This search looks for the share of S replaced by Te at which In2SeS (R3m) has a lattice parameter c of 8.49 Å, within 0.02 Å. Each run uses PBE+D3(BJ) in VASP. Runs are available only at 0, 33.3, 66.7 and 100 %.

Run one is at 33.3 % and gives 8.68 Å. The value is above the target. The direction is not yet known. A second run at 0 % gives 8.48 Å. The target of 8.49 Å is reached within the tolerance. The search ends here after two runs. By interpolation, the setting for exactly 8.49 Å is about 1.7 %.